Which of 11 crystals that contain phosphorus has a band gap of 1.158 eV, within 0.090 eV? I calculate the band gap with PBEsol+D3 in SIESTA, one candidate at a time. The crystal structures had been relaxed with r2SCAN before these calculations. For all candidates, the mean atomic mass is known in advance:

```
candidate   structure  mean atomic mass (u)
Al2PN              Cm                    25
Ga5InP6          P3m1                    54
AlGa2In3P6         Pm                    58
Ba3AsPO8          R3m                    50
AlGa4P4N          R3m                    44
Sr3Si2P4         C2/c                    49
In5SbP2N2         R3m                    79
AlB4P4N           R3m                    21
Al2GaSbAsP         P1                    59
In8As5P3           Pm                    87
Al2GaSb2P          Cm                    66
```

In earlier results for crystals that contain phosphorus, the band gap mostly falls as the mean atomic mass rises, so a higher mean atomic mass points to a smaller band gap. I picked candidates on that basis.

Ba3AsPO8 comes first, and its band gap is 4.297 eV. The result is too high. I move to a higher mean atomic mass and try In8As5P3 (87 u), which gives 0.000 eV. From a straight line through the last two points, the target should lie at a mean atomic mass of about 77 u. Among the remaining crystals, In5SbP2N2 at 79 u is closest. It gives 0.000 eV. To bring the value up, I pick Al2GaSbAsP, with a lower mean atomic mass (59 u), and get 1.128 eV. With this result, the search is complete. This is the crystal I was after.